For WSnO5 (Pm), the biaxial strain in the (001) plane is sought at which the band gap equals 0.64 eV to within 0.02 eV. The runs were made in CP2K with PBEsol. Calculations can be carried out only at the following settings: -1.6, -0.8, 0, +0.8 and +1.6 %.

A first run was made at 0 %, giving 0.44 eV. The result is too low. Since one run does not show which way to go, a second run was made at -0.8 %, giving 0.51 eV. A straight line through the last two runs reaches the target at about -2.29 %. The nearest available setting, -1.6 %, was run next and gave 0.65 eV. The search was completed after three runs: -1.6 % gives 0.65 eV, which meets the target.

The runs reported so far are collected in the following table, in the order in which they were made.

| strain (%) | band gap (eV) |
|---|---|
| 0 | 0.44 |
| -0.8 | 0.51 |
| -1.6 | 0.65 |